For SiC (zinc blende), we look for the thickness of a hydrogen-capped film with (110) faces at which the minimum direct gap equals 2.31 eV within 0.06 eV. Each run uses r2SCAN in VASP 6.6.1. The geometries rest on PBEsol, with which we relax each crystal before the calculations reported here. The calculations cover only the settings 4.6, 7.7, 10.8 and 13.9 Å.

The first run, at 7.7 Å, gives 2.58 eV. Too high a value and only one run leave the direction open. A second calculation at 10.8 Å returns 2.28 eV. Here the result reaches the target of 2.31 eV within the tolerance, and the search ends.